### TaNbMo2As4 (Pm): adjusting biaxial strain in the (001) plane to reach a prescribed density

The aim is to find the biaxial strain in the (001) plane at which the density of TaNbMo2As4 (Pm) reaches 9.52 g/cm³, within 0.02 g/cm³. This is determined by a series of PET-OMat-S calculations in UPET. Calculations are available only at the following settings: -3.6, -2.4, -1.2 and 0 %.

The initial setting is -2.4 %. This gives 9.41 g/cm³. So far the value is too low. It is known that stretching a crystal usually lowers its density. The search therefore moves to -3.6 %, and the result is 9.52 g/cm³. This agrees with the target of 9.52 g/cm³ within the tolerance, and the search ends after two runs.